The question addressed here is at which shear strain between [001] and [100] the mean nearest-neighbour distance of GdYSi4 (I-4m2) reaches 2.5731 Å, within 0.0008 Å. It is answered by MACE-MPA-0 calculations in MACE. Within the present scheme, calculations are possible exclusively at 0, +1.12, +2.25 and +3.38 %.

At 0 %, the first calculation yields 2.5814 Å.

The search began at an extreme of the available settings. The value obtained there was too high, which leaves only settings on one side. Of these, +2.25 % is taken next and gives 2.5726 Å.

This value meets the target of 2.5731 Å within the tolerance, and no further run is needed.

From interpolation between the calculated points, a value of exactly 2.5731 Å corresponds to about +2.12 %.